Searching among films with (100) faces for a wanted minimum direct gap

I tried to identify which of 14 films with (100) faces has a minimum direct gap matching 0.928 eV within 0.100 eV. For this I ran PBEsol calculations in the unnamed plane-wave code, one candidate at a time. For each candidate, the mean nearest-neighbour distance is known from earlier calculations, as shown in the following table.

```
candidate          crystal structure                     film  mean nearest-neighbour distance (Å)
ZrO2(100)                   P4_2/nmc                    5.4 Å                               2.0606
Cd2SeS(100)                   P4/nmm                    4.0 Å                               2.5317
ThSO(100)                     P4/nmm                    5.9 Å                               2.4539
CdHg2Se2S(100)                Cmc2_1                   19.2 Å                               2.5631
Sc2O3(100)                      C2/m                   16.9 Å                               2.0309
MgZnHgTe3(100)                  Imm2                    8.9 Å                               2.6804
SiO2(100)                     Pna2_1                    5.1 Å                               1.6211
Sc4AlN5(100)                    I4/m                   10.4 Å                               2.0865
Al2CuAgTe4(100)                I-42m                    6.1 Å                               2.5253
Al2In2S5O(100)                    C2                   18.1 Å                               2.2231
AlGa4Bi5(100)                   Imm2                    9.0 Å                               2.7337
Li2ScInO4(100)                 I-4m2                   10.6 Å                               2.1003
NaMgAs(100)                   P4/nmm                   10.9 Å                               2.7165
Ra4Ba6Sr5S15(100)                  –  11 Å, Ra at the surface                               2.9923
```

My choice was guided by a trend in earlier results for films with (100) faces: those with a larger mean nearest-neighbour distance mostly have a smaller minimum direct gap.

1. The first candidate I calculated was ZrO2(100), and its minimum direct gap came out as 2.588 eV.
2. Because the result was too high, I looked for a larger mean nearest-neighbour distance and chose ThSO(100) at 2.4539 Å. I got 2.390 eV.
3. The value was too high. I therefore picked AlGa4Bi5(100), with a larger mean nearest-neighbour distance of 2.7337 Å, and got 0.281 eV.
4. From a linear estimate based on the last two results, the target should lie near a mean nearest-neighbour distance of 2.6479 Å. The closest remaining candidate was MgZnHgTe3(100), at 2.6804 Å, which gave 1.325 eV.
5. Since the result was above the target, I moved to a larger mean nearest-neighbour distance and tried NaMgAs(100) (2.7165 Å), which gave 0.831 eV.

I took this crystal as the answer, having made five runs.